The task is to find the biaxial strain in the (001) plane at which the mean nearest-neighbour distance of BaZrO3 (cubic perovskite) reaches 2.2205 Å, within 0.0030 Å. Calculations with PET-MAD-S 1.6+D3(BJ) in UPET 0.3.1 answer it. Only -3, -1.5, 0, +1.5 and +3 % can be used. Other settings are not available for runs.

The first run is at 0 %. It gives 2.2688 Å. The value so far is too high. It is known that stretching a crystal usually moves its atoms apart. The next setting is therefore -1.5 %. It gives 2.2440 Å.

A straight line through the last two runs reaches the target at about -2.9 %. The nearest available setting is -3 %. It gives 2.2197 Å. That is close enough to 2.2205 Å. No further runs are needed.